### Finding a target ionisation energy among films that contain sulfur

Among 11 films that contain sulfur, we look for an ionisation energy of 6.0 eV, within 0.1 eV. Calculations with PBEsol in Quantum ESPRESSO test the candidates one after another.

We start from earlier calculations. They give the following mean nearest-neighbour distance for the candidates.

| candidate | crystal structure | film | mean nearest-neighbour distance (Å) |
|---|---|---|---|
| Ti3S2O4(001) | – | 7 Å, S at the surface | 2.01 |
| Rb2S3(100) | Cmc2_1 | 3.7 Å | 2.49 |
| Pb2SeS(100) | P4/nmm | 4.3 Å | 2.75 |
| Pb5SeS4(010) | Immm | 11.9 Å | 2.76 |
| Zn5TeS4(100) | I-4m2 | 3.9 Å | 2.27 |
| Sn2TeS(010) | Cm | 8.5 Å | 2.72 |
| Pb4SeS3(11-20) | R-3m | 4.2 Å | 2.71 |
| Na2YBiS4(11-20) | – | 8 Å, Y at the surface | 2.66 |
| Ba3Ca2S5(110) | – | 11 Å, Ca at the surface | 2.94 |
| Zn2Cd2Te3S(11-20) | – | 9 Å, S at the surface | 2.51 |
| Mg2SeS(11-20) | R-3m | 7.5 Å | 2.48 |

The choice is guided by earlier results. In films that contain sulfur, a larger mean nearest-neighbour distance mostly comes with a lower ionisation energy.

The search begins with Pb2SeS(100). It gives 4.8 eV.

This falls short. A smaller mean nearest-neighbour distance should help, so Zn5TeS4(100) is tried. Its mean nearest-neighbour distance is 2.27 Å, its result 5.0 eV.

The value is below the target. Next is Ti3S2O4(001), with a smaller mean nearest-neighbour distance of 2.01 Å. It gives 6.9 eV.

Summary of the search: three runs in total, and no crystal found. Judging by the results and the guiding rule, the wanted mean nearest-neighbour distance lies between 2.01 Å and 2.27 Å. No untried candidate has a value in this interval. Nearest was Ti3S2O4(001), with 6.9 eV.